# Identification of a crystal with a given Fermi velocity among elemental crystals

The question addressed was which of 14 elemental crystals attains a Fermi velocity of 10.036 ×10⁵ m/s, within 0.300 ×10⁵ m/s. The Fermi velocity was calculated successively for single candidates, using rev-vdW-DF2 with VASP. The volume per atom of each candidate is known from earlier calculations and is listed below.

```
candidate  structure  volume per atom (Å³)
Re               fcc                  14.9
Mo               bcc                  15.6
Mo               fcc                  15.8
Cl            I4/mmm                  22.5
P              P-3m1                  19.1
Br            I4/mmm                  28.3
I             I4/mmm                  37.9
Pt               hcp                  15.5
Au               fcc                  17.5
Rh               hcp                  13.8
Cr               bcc                  11.2
Ru               fcc                  13.6
Mg               hcp                  22.6
Ti               fcc                  16.9
```

Among elemental crystals, a larger volume per atom has mostly been found together with a higher Fermi velocity in earlier results. The choice of the next candidate is guided by this.

A first calculation for Ti gave 3.500 ×10⁵ m/s.

The value falls short of the target. Accordingly, Br, whose volume per atom is larger at 28.3 Å³, was calculated next and yielded 12.224 ×10⁵ m/s.

Drawing a straight line through the previous two results pointed to a volume per atom of about 25.4 Å³. Among those left, Mg (22.6 Å³) was closest. Its result was 9.965 ×10⁵ m/s.

This crystal meets the tolerance and is recorded as the result of the search, which required three runs.